The aim of this numerical experiment is to find the strain along [0001] under uniaxial stress at which the maximum zone-centre phonon frequency without LO shift of MgZnO2 (R-3m) reaches 543.85 cm⁻¹, within 0.40 cm⁻¹, using PBE+U+D3(BJ)-ATM calculations in the unnamed code. The setup permits computations at -2.25, -1.5, -0.75 and 0 %, and no further settings are included in the series.

A first calculation at 0 % gives a value of 538.09 cm⁻¹. The extreme setting used in the first run produced a value that was too low, which leaves only one side of the range open. The run with −0.75 % follows and gives 541.00 cm⁻¹.

Drawing a straight line through the two most recent results, we estimate that the target is reached near −1.48 %. We therefore run at −1.5 %, the closest available setting, and obtain 543.74 cm⁻¹. With this value inside the tolerance, the search is complete after three runs.